## Search among crystals that contain manganese for a specified degree of spin polarisation near the Fermi level

The task is to find, among 8 crystals that contain manganese, one whose degree of spin polarisation near the Fermi level equals 12.1 % within 2.0 %. Each candidate is calculated in turn with FLEUR MaX-R8.1 at the LDA (VWN) level. All crystal structures had first been relaxed with LDA before the values were calculated.

For each candidate, the mean atomic mass is available in advance, as shown below.

```json
[
  {"candidate": "Mn2AuPd", "structure": "Heusler", "mean atomic mass (u)": 103},
  {"candidate": "Mn2Co4SiSb", "structure": "R-3m", "mean atomic mass (u)": 62},
  {"candidate": "TiMn2AuO4", "structure": "Pmmm", "mean atomic mass (u)": 52},
  {"candidate": "Mn2Co4GeSb", "structure": "R-3m", "mean atomic mass (u)": 67},
  {"candidate": "VMn2AuO4", "structure": "Pmmm", "mean atomic mass (u)": 53},
  {"candidate": "MnCdTe2", "structure": "P-3m1", "mean atomic mass (u)": 106},
  {"candidate": "Mn2CoAuO4", "structure": "Pmmm", "mean atomic mass (u)": 54},
  {"candidate": "Mn2NiAuO4", "structure": "Pmmm", "mean atomic mass (u)": 54}
]
```

Earlier results for crystals that contain manganese show that a higher mean atomic mass mostly goes with a lower degree of spin polarisation near the Fermi level. This is used to guide the choice of candidates.

1. A first calculation is made for Mn2Co4SiSb, giving 26.8 %.
2. Since the result is too high, a higher mean atomic mass is required. The candidate Mn2AuPd (103 u) gives 54.5 %.
3. Contrary to the rule of thumb, the result for Mn2AuPd moved away from the target. The mean atomic mass is therefore not a sufficient guide, and the search is continued. As the value lies above the target, MnCdTe2 is selected, having a higher mean atomic mass of 106 u. It gives 11.6 %.

The crystal looked for is thus identified, its result matching the target of 12.1 %.